## Selecting from crystals of space group I4/mmm by their elastic constants C11

The search concerns 13 crystals of space group I4/mmm, and the goal is an elastic constant C11 of 154.80 GPa, within 10.00 GPa. With PBEsol in the unnamed plane-wave code, the candidates are calculated one at a time. Each candidate has a mean nearest-neighbour distance known from earlier calculations. These values appear in the following table.

| candidate | mean nearest-neighbour distance (Å) |
|---|---|
| V3Ni2 | 2.4883 |
| HfRu2Si2 | 2.4760 |
| Ta8Au | 2.8185 |
| Zr4P4C | 2.4390 |
| AlAg2 | 2.7141 |
| LaScSn | 3.1354 |
| YAl4N5 | 1.9768 |
| La4InTe3 | 3.2028 |
| Ti2Ta3 | 2.8015 |
| Ta3NbC4 | 2.2157 |
| Y3InN4 | 2.3874 |
| Ca2Sb | 3.1696 |
| Ba2Sb | 3.5181 |

Earlier results for crystals of space group I4/mmm show that those with a larger mean nearest-neighbour distance mostly have a lower elastic constant C11. This trend guides the choice of candidates.

For Ba2Sb, the first candidate, the calculation gives 42.68 GPa. The result lies below the target. The next candidate therefore has a smaller mean nearest-neighbour distance, namely La4InTe3 at 3.2028 Å, and gives 147.93 GPa. With this result inside the tolerance, the search among the crystals stops here.